Which thickness of a film with (11-20) faces gives YH2Cl (P6/mmm) the minimum direct gap we want?

Calculations with r2SCAN, run in VASP 6.6.1, are used here to find the thickness of a film with (11-20) faces that brings the minimum direct gap of YH2Cl (P6/mmm) to 1.382 eV within 0.090 eV. Runs are possible at 3.8, 7.6, 11.4 and 15.2 Å, and at no other settings.

Starting at 11.4 Å, the calculation gives 1.716 eV. Too high, then. To learn which way the value moves, a second calculation at 15.2 Å follows, and it yields 1.395 eV. That is within the tolerance, so the search ends after two runs.